### Density of BaSrO2 (P4/mmm) as a function of pressure

At which pressure does the density of BaSrO2 (P4/mmm) equal 5.61 g/cm³, within 0.03 g/cm³? The question is answered by PBEsol calculations in Quantum ESPRESSO 7.5. The setting can take only the values 0, 3, 6 and 12 GPa, and no others are available for calculation.

At 6 GPa, the first run yields 5.96 g/cm³.

At this stage the result was too high. It is known that pressure raises the density. Accordingly, the search moved to 0 GPa, where the calculated value was 5.60 g/cm³.

As this is within the tolerance of the target value, no further runs were made. The search required two runs.

An interpolation between the runs gives about 0.17 GPa for exactly 5.61 g/cm³.